Aim of this experiment: find the share of Si replaced by Sn that brings the band gap of Si3Ge3N8 (C2) to 2.70 eV (tolerance 0.10 eV). Method: PBEsol, as implemented in CP2K. Keep in mind that calculations are possible at 0, 33.3, 66.7 and 100 % and at no other settings.

The starting point is 66.7 %, with a result of 1.09 eV. This is too low, and one point alone does not tell us which way to move. The second run, at 100 %, gives 0.40 eV. Since the result moved away from the target, we switch sides and run at 0 %, which yields 2.64 eV. The target is reached within the tolerance after three runs, and the search is complete.